Setting the pressure for a target lattice parameter a in In3Ni2 (P-3m1)

The task is to find the pressure at which In3Ni2 (P-3m1) has a lattice parameter a of 4.314 Å, within 0.009 Å. Calculations with PET-OMAD-S, run in UPET, provide the answer. The available runs cover 0, 4, 8 and 16 GPa and nothing in between.

We start at 0 GPa and obtain 4.366 Å. It is known that pressure usually shortens the lattice parameters. With the current value too high, the search moves to 4 GPa and obtains 4.311 Å. This lies close enough to the target to end the search. To hit 4.314 Å exactly, interpolation between the runs suggests a setting of about 3.78 GPa.